This part of the report searches 9 films that contain aluminium for one with an ionisation energy of 4.52 eV, within 0.05 eV, and the ionisation energy of each candidate is calculated in turn with PBE+D3 in SIESTA 5.4.2. The geometries were not relaxed as part of these calculations, but had been relaxed beforehand with PBEsol.

Earlier calculations provide the band gap of all the candidates, and these values are collected in the following table.

```
candidate         crystal structure    film  band gap (eV)
Al3Ga2As3P2(100)               Imm2   4.0 Å            1.9
AlGa4Sb5(11-20)                 R3m   4.3 Å            1.1
Al2O3(001)                     C2/m  10.9 Å            2.8
AlGaInN3(001)                  P2_1   9.8 Å            1.7
Al2Ga3As5(010)                   Cm   8.1 Å            1.1
AlGaInSb3(11-20)               P3m1   8.9 Å            0.8
AlGa2P3(100)                  I-4m2   7.7 Å            1.3
AlInO3(10-10)              P6_3/mmc  11.3 Å            1.3
GaAlN2(100)                  Pmn2_1   9.4 Å            2.5
```

The choice of candidates was guided by earlier results for films that contain aluminium, which show that those with a larger band gap mostly have a higher ionisation energy as well. The search begins with AlInO3(10-10), for which the calculation gives 5.54 eV. Because the last result is too high, AlGaInSb3(11-20) was taken next, as its band gap of 0.8 eV is smaller, and the calculation gives 4.53 eV. That is within the tolerance, which identifies this crystal as the one being searched for.